Determination of the biaxial strain in the (001) plane at which RuO2 (rutile) attains a specified mean nearest-neighbour distance

The task is to find the biaxial strain in the (001) plane at which RuO2 (rutile) has a mean nearest-neighbour distance of 1.92 Å, to within 0.01 Å. The answer is sought through PET-MAD-S 1.6 calculations in UPET 0.3.1. Calculations are available at the following settings only: -3, -1.5, 0, +1.5 and +3 %.

At 0 %, the starting point, the result is 1.94 Å. The last value was too high, and stretching a crystal usually moves its atoms apart. Accordingly, -3 % is tried next and yields 1.90 Å. Drawing a straight line through the two latest results gives roughly -1.5 %. The run is made at -1.5 %, the nearest available, and returns 1.92 Å. The result meets the target within the tolerance, and the search stops here, after three runs.